## Finding a suitable minimum direct gap among crystals of space group P-3m1 that contain iodine

In this example we search 8 crystals of space group P-3m1 that contain iodine for one with a minimum direct gap of 4.40 eV, within 0.03 eV. Each candidate's minimum direct gap is calculated in turn with r2SCAN in VASP.

Earlier calculations provide the following values of the formation energy for the candidates.

| candidate | formation energy (eV/atom) |
|---|---|
| Sc3C2I | -0.9233 |
| Na2AgI3 | -1.1872 |
| Rb2AgI3 | -1.3090 |
| K2AgI3 | -1.3101 |
| KTlI2 | -1.3303 |
| Li6I3N | -1.0604 |
| KAgI2 | -1.0634 |
| CsRbI2 | -1.8482 |

For crystals of space group P-3m1 that contain iodine, earlier results suggest that the minimum direct gap is mostly smaller where the formation energy is higher. This is our guide in choosing the next candidate.

We begin with Rb2AgI3, which gives a minimum direct gap of 2.98 eV. Since the value is too low, we look for a lower formation energy. CsRbI2 has -1.8482 eV/atom, and its result is 4.38 eV. This is within the tolerance, so this crystal is the one we were looking for.